At which biaxial strain in the (001) plane does the minimum direct gap of Cd2Pb3Se5 (C2/m) come to 1.171 eV, within 0.007 eV? I used WC calculations in SIESTA 5.4.2 to find out. For the structures I relied on a prior relaxation with r2SCAN. I can only run the calculation at the following settings: -2, -1, 0, +1 and +2 %.

A first calculation at -1 % gives 1.072 eV. Too low, but from one run alone I could not tell which way to move. A second run at -2 % gives 0.962 eV.

The linear estimate from the last two runs is about -0.1 %. I used 0 %, the nearest setting available, and it gives 1.156 eV. The last step went the right way but not far enough, so I ran +1 %, further on. It gives 1.174 eV. I accepted this value, since it lies within the tolerance, and made no further runs.